# Setting the density of LaAlO3 (cubic perovskite) through the choice of biaxial strain in the (001) plane

We look for the biaxial strain in the (001) plane that brings the density of LaAlO3 (cubic perovskite) to 6.36 g/cm³, to within 0.02 g/cm³, with PBE calculations run in Quantum ESPRESSO. You can run the calculation at -1, 0, +1 and +2 %, but at no other setting.

We start at 0 % and obtain 6.41 g/cm³. So far the result is too high, and stretching a crystal usually lowers its density. The search therefore moves to +2 % and obtains 6.25 g/cm³. A straight line through the last two results points to roughly +0.6 %. We take +1 %, the nearest setting available, and get 6.33 g/cm³. The target 6.36 g/cm³ is bracketed by the neighbouring settings 0 % and +1 %, but neither result is close enough, so the search stops without a hit. +1 % is closest at 6.33 g/cm³. Interpolating linearly yields about +0.6 %.

Below are the runs described above, in order of execution.

| strain (%) | density (g/cm³) |
|---|---|
| 0 | 6.41 |
| 2 | 6.25 |
| 1 | 6.33 |